The task is to find the strain along [001] under uniaxial stress at which ZrHf2TiO8 (Cm) has a band gap of 3.042 eV, give or take 0.010 eV. We use PBE in CP2K and try one setting after another. Before these calculations, the crystal structures had already been relaxed with a different method, PBEsol. Only -1.5, 0, +1.5 and +3 % are available as settings for the runs, and any answer must be chosen from among them.

We begin with a first run at +1.5 %, which gives 2.851 eV.

That lies below the target, and one run alone cannot tell us the direction. A second run at 0 % gives 2.938 eV.

From a linear estimate based on the latest two runs, the target should be reached at about -1.8 %. We choose -1.5 % as the nearest setting and obtain 3.038 eV.

The result lies within the tolerance, which means the search is finished. Reaching 3.042 eV took three runs.